# Which of the crystals that contain niobium has the wanted bulk modulus

We search 11 crystals that contain niobium for one with a bulk modulus of 119.0 GPa, within 7.0 GPa. Each candidate is calculated separately with PET-MAD-S 1.6 in UPET. We already have the volume per atom of every candidate from earlier calculations. The table shows them.

| candidate | volume per atom (Å³) |
|---|---|
| HfNb3N4 (P-6m2) | 10.9 |
| NbGaBr6 (R-3) | 31.5 |
| Ta3Nb3CN2 (P3) | 13.6 |
| NbSi2C3 (P3m1) | 11.6 |
| TiNb2MoS8 (Pm) | 19.1 |
| Ti3NbSi4 (Pm) | 14.9 |
| TaNb3As4P4 (Cm) | 17.2 |
| Nb3CN2 (P-3m1) | 11.1 |
| Hf2TiNbC4 (C2/m) | 11.5 |
| TaNb2CN2 (P-6m2) | 11.1 |
| Ta4NbP5 (P-6m2) | 15.8 |

Among crystals that contain niobium, volume per atom and bulk modulus mostly move in opposite directions: a larger volume per atom tends to mean a lower bulk modulus. This guides our choice.

The search begins with Ta3Nb3CN2. The result is 227.2 GPa. Too high. Next is TiNb2MoS8, whose volume per atom is larger, at 19.1 Å³. The result is 75.6 GPa. Fitting a straight line to the last two results points to about 17.5 Å³ in volume per atom. Among those left, TaNb3As4P4 is nearest with 17.2 Å³. Its result is 123.7 GPa. This is the crystal we wanted. We stop here.